Finding the strain along [001] under uniaxial stress at which Ga3AsP2 (Imm2) reaches a given density

Consider Ga3AsP2 (Imm2). Calculations with PBE in VASP are used to find the strain along [001] under uniaxial stress at which its density equals 4.361 g/cm³, to within 0.004 g/cm³. The setting cannot be varied freely here, because results can be obtained at -2.4, -1.2, 0, +1.2 and +2.4 % and at no other values.

Starting at −1.2 %, we find 4.424 g/cm³.

So far the value is too high. Since stretching a crystal usually lowers its density, the next setting should lie on the side that corrects this, and we therefore try +1.2 %, which gives 4.381 g/cm³.

The straight line through the two latest runs meets the target at about +2.3 %. Taking the nearest available setting, +2.4 %, we find 4.359 g/cm³.

That is close enough to 4.361 g/cm³ to meet the tolerance, and the search is therefore finished.

All of the runs described above appear in the following table, kept in their original order.

<table>
<tr><th>strain (%)</th><th>density (g/cm³)</th></tr>
<tr><td>−1.2</td><td>4.424</td></tr>
<tr><td>1.2</td><td>4.381</td></tr>
<tr><td>2.4</td><td>4.359</td></tr>
</table>